The task is to find, among 10 crystals of three elements, one whose density is 9.788 g/cm³ to within 0.300 g/cm³. Each candidate is calculated in turn with PBEsol in GPAW 26.7.0.

The mean atomic mass is already known for every candidate, as listed below.

```
candidate	mean atomic mass (u)
Mg5HgS6 (P3m1)	43
CoNiGe2 (P2_1)	66
Pt8Bi2Te (P4/mmm)	191
PbIF (P4/nmm)	118
Hg2TeS (R-3m)	140
RbMgF3 (P6_3/mmc)	33
GaSnBr5 (Immm)	84
KGaS2 (I-42d)	43
Al2WMo5 (P-4m2)	90
LiBiSe2 (R3m)	93
```

For crystals of three elements, earlier results suggest that the density tends to be higher when the mean atomic mass is higher. We let this guide the search.

Starting with RbMgF3, we find a density of 3.967 g/cm³.

The result is below the target. The next candidate should have a higher mean atomic mass, so we take LiBiSe2 (93 u) and obtain 5.250 g/cm³.

We are below the target, so we move to Hg2TeS, with a higher mean atomic mass of 140 u. Its result is 9.796 g/cm³.

The result fits the target of 9.788 g/cm³, so this is the crystal we wanted. In all, the search took three runs.